# Search among crystals that contain rhodium for a target mean nearest-neighbour distance

Sought: one of 8 crystals that contain rhodium with a mean nearest-neighbour distance of 2.32 Å, within 0.02 Å. Candidates are calculated one at a time with PBE in VASP.

The mean atomic mass of each candidate is already known:

| candidate | structure | mean atomic mass (u) |
|---|---|---|
| Al3RhRu2 | P-3m1 | 64 |
| Pt2Rh | CdI2 type | 164 |
| PrRh3C2 | P6/mmm | 79 |
| Al3RhIr2 | P4/mmm | 95 |
| RhIr2 | CdI2 type | 162 |
| RhSb3 | Im-3 | 117 |
| MgRhP2 | R3m | 47 |
| CoRh | Imma | 81 |

Earlier results for crystals that contain rhodium show that a higher mean atomic mass mostly goes with a larger mean nearest-neighbour distance. This guides the choice of candidates.

Starting with RhSb3 gives a mean nearest-neighbour distance of 2.64 Å.

This is too high, so the next candidate has a lower mean atomic mass: MgRhP2, with 47 u. It gives 2.32 Å.

That is close enough to the target, and this crystal is the one looked for.